Out of 9 crystals that contain selenium, which one has a Young's modulus of 26.0 GPa, within 2.0 GPa? We calculate Young's modulus one candidate at a time with r2SCAN+D3(BJ) in VASP 6.6.1.

Here is the formation energy of each candidate, from earlier calculations:

| candidate | formation energy (eV/atom) |
|---|---|
| HgSe (Pnma) | -0.203 |
| TaSe2 (CdI2 type) | -0.905 |
| Sb2TeSe2 (C2/m) | -0.239 |
| CdSe (NiAs type) | -0.622 |
| ZrSeS (P-3m1) | -1.524 |
| Hg4SeS3 (Pm) | -0.230 |
| HfSeS (P-3m1) | -1.724 |
| WSe2 (P6_3/mmc) | -0.614 |
| Ga2TeSe (R3m) | -0.518 |

Here's a helpful pattern: among crystals that contain selenium, the formation energy and the Young's modulus tend to move in opposite directions. A higher formation energy mostly means a lower Young's modulus.

Our first calculation is for HfSeS, and it gives 63.4 GPa.

Since the result is above the target, we pick TaSe2 with its higher formation energy of -0.905 eV/atom. That gives 73.6 GPa.

So TaSe2 took us further from the target, even though formation energy said otherwise. Formation energy is only a rough guide, and the search continues. Since the result is above the target, we pick Hg4SeS3 with its higher formation energy of -0.230 eV/atom. That gives 27.6 GPa.

So this is the crystal we were looking for.